**Locating a wanted electron affinity among films with (11-20) faces**

Among 9 films with (11-20) faces, the search looks for an electron affinity of 4.4 eV, within 0.1 eV. Each candidate receives its own calculation with rev-vdW-DF2 in VASP. A separate method, r2SCAN, supplies the relaxed crystal structures used here.

The following table gives the band gap of each candidate from earlier calculations.

| candidate | crystal structure | film | band gap (eV) |
|---|---|---|---|
| InSb(11-20) | wurtzite | 6.9 Å | 0.675 |
| Ga3AlAs4(11-20) | P3m1 | 10.0 Å | 1.276 |
| ZnCdO2(11-20) | P3m1 | 10.1 Å | 0.635 |
| Ca2TeSe(11-20) | R3m | 9.5 Å | 2.219 |
| ZnCdSe2(11-20) | P3m1 | 4.1 Å | 2.259 |
| AlGa2As3(11-20) | P3m1 | 10.0 Å | 0.792 |
| CdGeO3(11-20) | R-3c | 5.3 Å | 1.201 |
| GaInP2(11-20) | P3m1 | 6.0 Å | 1.053 |
| Si2Ge3Sn(11-20) | P3m1 | 8.1 Å, H-capped | 1.129 |

Among films with (11-20) faces, a larger band gap mostly goes with a smaller electron affinity, according to earlier results. The search uses this to choose candidates. The first candidate is Ga3AlAs4(11-20). Its electron affinity is 4.1 eV. Too low. A candidate with a smaller band gap follows, namely Si2Ge3Sn(11-20) at 1.129 eV, and yields 3.5 eV. Against the rule of thumb, Si2Ge3Sn(11-20) lands further from the target. The band gap is not all that counts. Since the value lies below the target, the search picks ZnCdO2(11-20), whose band gap of 0.635 eV is smaller. It gives 5.3 eV. A linear estimate from the last two results places the target near a band gap of 0.882 eV. The closest candidate left is AlGa2As3(11-20), at 0.792 eV, which yields 4.4 eV. The crystal therefore fits the target, which ends the search.